# Search among crystals of space group Pm that contain oxygen for a target band gap

This section describes a search among 8 crystals of space group Pm that contain oxygen for a band gap of 3.7 eV, with a tolerance of 0.1 eV. Calculations are performed with TPSS in VASP, one candidate at a time. The geometries are those obtained from an earlier relaxation with r2SCAN. For all candidates, the mean atomic mass is available in advance, as listed below.

```
candidate    mean atomic mass (u)
TaNb2AsO10                  42.98
HfTiNb2O8                   45.01
BaCaZrHfO6                  54.31
La3Y3Nb2O14                 49.69
TaNb2PO10                   39.84
TaNb2SbO10                  46.32
La3Y3Ta2O14                 57.70
TaNb2VO10                   41.26
```

In earlier results for crystals of space group Pm that contain oxygen, the band gap is mostly larger when the mean atomic mass is higher. The selection of candidates is based on this. The first candidate is TaNb2PO10, for which a band gap of 1.5 eV is obtained. This result is below the target, so a crystal with a higher mean atomic mass is taken next: La3Y3Nb2O14, whose mean atomic mass is 49.69 u. It gives 3.0 eV. A linear estimate from the last two results places the target near a mean atomic mass of 54.29 u. The closest remaining candidate is BaCaZrHfO6, at 54.31 u, which yields 3.7 eV. This crystal is therefore accepted as the one looked for, and the search is concluded.